### Strain along [100] under uniaxial stress as a control on the volume per atom of Zn3SeS2 (Cm)

Calculations with r2SCAN in VASP 6.6.1 are used to determine the strain along [100] under uniaxial stress at which Zn3SeS2 (Cm) has a volume per atom of 20.40 Å³, to within 0.01 Å³. It should be kept in mind that the calculations were restricted to -2.4, -1.6, -0.8 and 0 %.

We begin at 0 %, where the calculation yields 20.59 Å³.

The current value is too high, and the physics offers a clear guide here: stretching a crystal usually gives it more volume. Following this, the search turns to -0.8 %, where the value is 20.53 Å³.

The last two runs, joined by a straight line, point to roughly -2.53 %. At -2.4 %, the closest setting available, the value is 20.40 Å³.

With the result now inside the tolerance, the search ends. It required three runs in all.